**Selecting a crystal with a target mean nearest-neighbour distance from crystals of space group Pmm2 that contain silicon**

Calculations with PET-OMAD-S in UPET 0.3.1 are used to search 12 crystals of space group Pmm2 that contain silicon for one whose mean nearest-neighbour distance comes to 2.61 Å, allowing a deviation of 0.01 Å, with one candidate calculated at a time.

The table below lists the candidates together with their mean atomic mass, which is already known.

| candidate | mean atomic mass (u) |
|---|---|
| Ti3VSi8 | 35 |
| TaNbSiGe | 94 |
| SiGeSn | 73 |
| Si7Ge5 | 47 |
| Ti3WSi4 | 55 |
| SiGe2Sn | 73 |
| NbW3Si4 | 95 |
| SiSn2Pb | 118 |
| Ti3NbSi8 | 38 |
| TaSi3SnC3 | 52 |
| Ti2TaMoSi4 | 61 |
| Ti3TaSi8 | 46 |

The choice of candidates is guided by earlier results for crystals of space group Pmm2 that contain silicon, in which the mean nearest-neighbour distance is mostly larger where the mean atomic mass is higher. The first crystal calculated is Ti3NbSi8, which gives 2.49 Å. Because the value is below the target, Ti3WSi4 is tried next, since its mean atomic mass of 55 u is higher. It returns 2.61 Å. It follows that this is the crystal being looked for, found after two runs.